**Finding the share of Ni replaced by Co for a target lattice parameter a in Ni2O3 (R-3c)**

This search concerns Ni2O3 (R-3c) and its lattice parameter a. The target is 4.7991 Å, with a tolerance of 0.0040 Å. The setting to vary is the share of Ni replaced by Co, and the runs use PBE in the unnamed plane-wave code. Calculations are available only at 0, 25, 50, 75 and 100 %.

The first run is at 75 %. It gives 4.8286 Å. The value so far is too high. The direction of change is not yet known. A run at 50 % is made to find it. It gives 4.8505 Å. The change moved away from the target. So the search turns to 100 %, on the other side. The result is 4.8009 Å. This value is close enough to 4.7991 Å. The search ends after three runs.